Which strain along [110] under uniaxial stress gives K2TiCl6 (Fm-3m) a uniaxial stress of -0.21 GPa? A deviation of up to 0.04 GPa is accepted. The uniaxial stress is calculated with PBEsol in GPAW. Only -1.6, -0.8, +0.8 and +1.6 % are open to calculation.

A first calculation at +1.6 % gives 0.31 GPa. So far the result is too high. We know that more stretching needs more tensile stress. That points to -0.8 %, which gives -0.19 GPa. This is within the tolerance. The search ends.